The question is at which thickness of a film with (11-20) faces the electron affinity of MgZnO2 (P3m1) reaches 3.625 eV. A tolerance of 0.008 eV is allowed. Calculations with optB86b-vdW in VASP answer it. The structures used here come from a relaxation with PBEsol. Only the following settings can be computed: 4.9, 6.5, 8.2 and 9.8 Å.

First run: at 9.8 Å, the value is 3.784 eV.

An extreme setting was tried first. The value there is too high. Only one direction is left open. Setting 6.5 Å is run next. It yields 3.699 eV.

The step helped, but not enough. We continue to 4.9 Å. This gives 3.623 eV.

That lies within the tolerance. The search took three runs.